We look for the biaxial strain in the (0001) plane that brings the in-plane stress of LaPd2 (P6/mmm) to 1.81 GPa, within 0.40 GPa, calculating each setting with PBE in SIESTA. The settings available for the runs are -2, -1, +1 and +2 %, and no others.

Run one is at -2 %. It gives -4.22 GPa. The value so far is too low. Since more stretching needs more tensile stress, we move to +1 %, which gives 1.70 GPa. The value lies within the tolerance of the target, so no further runs are needed.